Finding a crystal with a set band gap among crystals of space group R-3m

We search 12 crystals of space group R-3m for a band gap of 4.47 eV, within 0.10 eV, running PBE0@PBE in GPAW 26.7.0 for one candidate at a time. The geometries were taken from an earlier relaxation with PBEsol. The mean atomic masses of all candidates are available beforehand and listed here:

```json
[
  {"candidate": "InAgO2", "mean atomic mass (u)": 63.67},
  {"candidate": "K2BrCl", "mean atomic mass (u)": 48.39},
  {"candidate": "CsYTe2", "mean atomic mass (u)": 119.25},
  {"candidate": "LuAgS2", "mean atomic mass (u)": 86.74},
  {"candidate": "KTlO2", "mean atomic mass (u)": 68.87},
  {"candidate": "MgGeN2", "mean atomic mass (u)": 31.24},
  {"candidate": "GaP", "mean atomic mass (u)": 50.35},
  {"candidate": "MgSnN2", "mean atomic mass (u)": 42.76},
  {"candidate": "Si5GeN8", "mean atomic mass (u)": 23.22},
  {"candidate": "MgPbN2", "mean atomic mass (u)": 64.88},
  {"candidate": "NaYS2", "mean atomic mass (u)": 44.00},
  {"candidate": "RbKSn2O3", "mean atomic mass (u)": 58.57}
]
```

Earlier results for crystals of space group R-3m show that those with a higher mean atomic mass mostly have a smaller band gap. We use this to guide the choice.

For RbKSn2O3, the first crystal calculated, the band gap is 2.28 eV. Because the result is too low, Si5GeN8 is calculated next. Its mean atomic mass of 23.22 u is lower, and it yields 4.46 eV. That matches the target within the tolerance. This crystal is the one we were looking for.